Calculations with PBE in CP2K 2026.2 serve to find the strain along [100] under uniaxial stress at which the transverse strain of Sc4InN5 (C2/m) equals −0.28 % within 0.04 %. Calculations are available only at -2, -1, +1 and +2 %.

At −1 %, the first run yields 0.20 %.

The result is too high, and because a crystal that is stretched in one direction usually shrinks across it, the search moves to +2 %, where the value is −0.36 %.

Since the target falls between the results at −1 % and +2 %, the next run is at +1 %, which gives −0.18 %.

The target of −0.28 % lies between the results for the neighbouring settings +1 % and +2 %, yet neither comes within the tolerance. The closer is +2 %, with −0.36 %, and a straight line between the two results reaches the target at about +1.6 %.